Which biaxial strain in the (0001) plane brings the phonon-limited hole mobility at 300 K normal to the strained plane of GaBPN (P3m1) to 83.41 cm²/(V s), give or take 0.60 cm²/(V s)? Runs with PBEsol in Quantum ESPRESSO settle it. Mobilities combine HSE06 bands (VASP) with GGA electron–phonon couplings (Quantum ESPRESSO). The available runs cover -3, -1.5, 0, +1.5 and +3 % and nothing in between.

A first run at 0 % returns 79.04 cm²/(V s). This falls short of the target, but with only one result the direction is unclear. A second run at −1.5 % gives 81.25 cm²/(V s). A straight line through the last two runs reaches the target at about −3.0 %. The nearest available setting is −3 %, which gives 83.63 cm²/(V s). This lies close enough to the target to end the search.